# Which biaxial strain in the (11-20) plane gives AlGaIn2O6 (P-6m2) the wanted minimum direct gap

At which biaxial strain in the (11-20) plane does the minimum direct gap of AlGaIn2O6 (P-6m2) reach 2.178 eV, within 0.020 eV? We answer this with WC calculations in GPAW 26.7.0. Before the calculations, each structure was relaxed using PBEsol. Only the settings -2, -1, 0, +1 and +2 % are available for runs.

At 0 %, the first calculation yields 2.096 eV. Since the value is too low and the direction is unknown, we try −1 %. This gives 2.177 eV. With 2.177 eV at −1 %, the target of 2.178 eV is met after two runs.